Calculations with r2SCAN in the unnamed plane-wave code seek the isotropic strain at which the minimum direct gap of KNbO3 (P4mm) equals 2.71 eV, within 0.08 eV. Runs can be made at -0.28, 0, +0.38 and +5.01 % only.

At 0 %, the first result is 2.90 eV.
This exceeds the target. A second run is needed to find the direction. At -0.28 %, the value is 2.92 eV.
A linear estimate from the last two runs puts the target near +2.66 %. The closest setting is +0.38 %, which gives 2.88 eV.
By a linear estimate, the target lies at about +3.18 %. The run is made at +5.01 %, the nearest possible setting. It yields 2.49 eV.
Between the neighbouring settings +0.38 % and +5.01 %, the result crosses the target of 2.71 eV. Both results remain outside the tolerance. Of the two, +0.38 % comes closest, with 2.88 eV. By a straight line, the target would be reached at about +2.40 %.

The table below lists all runs described above, in the order in which they were made.

| strain (%) | minimum direct gap (eV) |
|---|---|
| 0 | 2.90 |
| -0.28 | 2.92 |
| 0.38 | 2.88 |
| 5.01 | 2.49 |